# Tuning the mean nearest-neighbour distance of GeSn3 (P-4m2) by biaxial strain in the (001) plane

Using PBE in SIESTA 5.4.2, we search for the biaxial strain in the (001) plane that gives GeSn3 (P-4m2) a mean nearest-neighbour distance of 2.766 Å, within 0.001 Å. Calculations were possible only at -2.4, -1.6, -0.8 and 0 %.

At -1.6 %, the first calculation gives 2.758 Å.

The value so far is too low. Since stretching a crystal usually moves its atoms apart, the next setting should lie on the side that corrects this, so we try 0 %, which gives 2.775 Å.

A linear estimate from the last two runs puts the target near -0.85 %, so we run at -0.8 %, the closest setting available, and get 2.766 Å.

The result is within the tolerance, so the search is complete after three runs in total.